This section determines, by PBEsol calculations in GPAW 26.7.0, the pressure for which the density of BaSrSeO (P4/mmm) is 5.486 g/cm³, within 0.020 g/cm³. The admissible settings for a run are limited to 0, 2, 4 and 6 GPa.

The initial run is made at 0 GPa and gives 4.990 g/cm³. At this stage the result was too low. It is known that pressure raises the density. Accordingly, the search moved to 2 GPa, where the calculated value was 5.170 g/cm³.

A straight line through the last two runs reaches the target at about 5.5 GPa. The nearest available setting, 6 GPa, gives 5.478 g/cm³. This result lies within the tolerance, and the search ended.